## Target density in crystals that contain carbon

Goal: a density of 11.692 g/cm³, within 0.300 g/cm³, among 13 crystals that contain carbon. Method PBE, program VASP, one crystal per run. Listed below: candidates and mean atomic mass (known beforehand).

```
candidate	mean atomic mass (u)
NbV2CN2 (Pm)	39
Ta2V2CN3 (P3m1)	65
TiC (P3m1)	30
Si2Ge3Pb2C (Amm2)	88
IrCo3C (Pm-3m)	76
TiCrC (R3m)	37
HfSnC2 (Cm)	80
Ti4VC5 (R-3m)	30
ZrTiC2 (P4/mmm)	41
Ti6AlSiC4 (P-6m2)	33
Ta3Ge2PbC2 (Cmm2)	115
Ta3Cr2WC6 (P3)	75
TiTa4NbC4 (C2/m)	91
```

Among crystals that contain carbon, those with a higher mean atomic mass have mostly had a higher density in earlier results, so the search uses mean atomic mass as a guide.

The first candidate, Ta3Cr2WC6, gives 11.264 g/cm³.

Below target, so higher mean atomic mass next: IrCo3C, mean atomic mass 76 u, gives 11.710 g/cm³.

That meets the target of 11.692 g/cm³, so this crystal is the one looked for. Stopped after two runs.